The question addressed here is at which share of Sn replaced by Pb the transverse speed of sound of SnTe (rock salt) reaches 1.863 km/s, within 0.010 km/s. It is answered by SevenNet-l3i5 calculations in SevenNet 0.13.0. The set of settings at which runs are possible is limited to 0, 25, 50, 75 and 100 %.

The initial run is made at 75 % and yields 1.709 km/s. This is below the target. To establish which way the value changes, a second run is made at 25 %, with the result 1.818 km/s. A straight line through the last two runs reaches the target at about 4 %. The nearest available setting, 0 %, gives 1.890 km/s. No available setting meets the tolerance. The neighbouring settings 0 % and 25 % bracket the target of 1.863 km/s, and of these 0 % comes closest, with 1.890 km/s. Interpolating linearly between them gives an estimate of about 9 %.

For reference, the runs described above are tabulated below in the sequence in which they were carried out.

| share replaced (%) | transverse speed of sound (km/s) |
|---|---|
| 75 | 1.709 |
| 25 | 1.818 |
| 0 | 1.890 |